The task is to find, among 11 crystals that contain gallium, one whose minimum direct gap is 2.145 eV within 0.200 eV. Candidates are calculated one by one with MN15, using VASP. The crystal structures had been relaxed beforehand with r2SCAN.

Already available for all candidates is the mean atomic mass, listed in the following table.

```
candidate,structure,mean atomic mass (u)
GaInAsP,Pmm2,72.6
Zn2GaCuS4,I-42m,49.0
AlGaIn4P6,P3m1,61.8
AlGaIn4As6,P3m1,83.8
GaAlN2,P3m1,31.2
GaAlN2,P-4m2,31.2
GaAgTe2,I-42d,108.2
Ga5SbAs4,Imm2,77.0
GaAlN2,I-42d,31.2
AlGaIn4N6,P3m1,53.3
KGaTe2,I-42d,91.0
```

In the search that follows, one guide is the trend seen earlier for crystals that contain gallium: where the mean atomic mass is higher, the minimum direct gap is mostly smaller.

1. The search starts with AlGaIn4P6. Its minimum direct gap is 2.954 eV.
2. With the last value too high, GaInAsP is taken next, as its mean atomic mass (72.6 u) is higher. The calculation yields 2.371 eV.
3. Fitting a straight line to the last two results gives about 76.8 u as the mean atomic mass for the target. With 77.0 u, Ga5SbAs4 is the nearest candidate left, and it comes out at 2.162 eV.

Since this falls within the tolerance, the search is complete and this crystal is the answer.